In this exercise we look for the strain along [100] under uniaxial stress at which WMo3S8 (Imm2) has a volume per atom of 17.556 Å³, within 0.010 Å³. The calculations are done with PET-OMat-S+D3(BJ) in UPET. The setting cannot be varied freely here, because results can be obtained at 0, +0.5, +1 and +1.5 % and at no other values.

We begin at 0 % and obtain 17.527 Å³.

So far the value is too low. Since stretching a crystal usually gives it more volume, the next setting should lie on the side that corrects this, and we therefore try +0.5 %, which gives 17.577 Å³.

The settings 0 % and +0.5 % are neighbours among those available, and the target of 17.556 Å³ lies between their results, yet neither result falls within the tolerance. The closer of the two is +0.5 %, with 17.577 Å³. A straight line drawn between the two results would reach the target at about +0.29 %.